This search looked for a crystal among 14 crystals of two elements with a volume per atom of 9.5 Å³, within 0.7 Å³. The volume per atom was computed one candidate at a time, with revPBE+D4 in GPAW 26.7.0.

The following table lists the candidates with their mean atomic mass, which did not need to be calculated.

```
candidate           mean atomic mass (u)
ZrS (rock salt)                    61.64
YSb (rock salt)                   105.33
BAs (zinc blende)                  42.87
ScF3 (ReO3 type)                   25.49
BP (wurtzite)                      20.89
PdTe2 (CdI2 type)                 120.54
CsI (CsCl type)                   129.91
MgB2 (P6/mmm)                      15.31
ZnS (wurtzite)                     48.72
BeSe (zinc blende)                 43.99
TaN (rock salt)                    97.48
HfS2 (CdI2 type)                   80.87
Co2As (P-6m2)                      64.26
Cu3Au (Cu3Au type)                 96.90
```

The choice was guided by earlier results for crystals of two elements, in which a higher mean atomic mass was mostly found together with a larger volume per atom.

For the first candidate, Co2As, the volume per atom was 11.7 Å³. This was too high, so a crystal with a lower mean atomic mass was chosen next: ZrS, whose mean atomic mass was 61.64 u. It gave 17.2 Å³. Against the rule of thumb, ZrS took the result further from the target. The mean atomic mass was clearly not the only thing that counted, and the search went on. Because the result was too high, the search turned to a lower mean atomic mass. BAs, with a mean atomic mass of 42.87 u, gave 13.3 Å³. From a straight line through the last two results, the target corresponded to a mean atomic mass of about 24.58 u. Among the candidates left, ScF3 was nearest at 25.49 u. Its result was 16.5 Å³. The result for ScF3 moved away from the target, against the rule of thumb, which showed that the mean atomic mass was not all that mattered. The search continued. To bring the value down, a candidate with a lower mean atomic mass was needed. The choice was MgB2, at 15.31 u, and its result was 9.2 Å³. The result was within the tolerance, so this crystal was the one looked for.